Calculations with PBE in VASP were used to find the biaxial strain in the (11-20) plane at which Al4InCuS8 (R3m) attains a volume per atom of 18.762 Å³, within 0.020 Å³. No settings other than -1.5, -1, -0.5 and 0 % can be used in the calculations.

The search was begun at 0 %, where 18.873 Å³ was obtained. Because stretching a crystal usually gives it more volume, a value that is too high indicates on which side the next setting should lie. Accordingly, −1 % was tried, with a result of 18.635 Å³. According to a straight line through the two latest results, the target lies at about −0.47 %. At −0.5 %, the nearest possible setting, 18.753 Å³ was obtained. This result is within the tolerance, so the search was concluded.

The runs described above are listed in the following table in the order in which they were performed.

\begin{tabular}{lr}
\hline
strain (\%) & volume per atom (Å³) \\
\hline
0 & 18.873 \\
-1 & 18.635 \\
-0.5 & 18.753 \\
\hline
\end{tabular}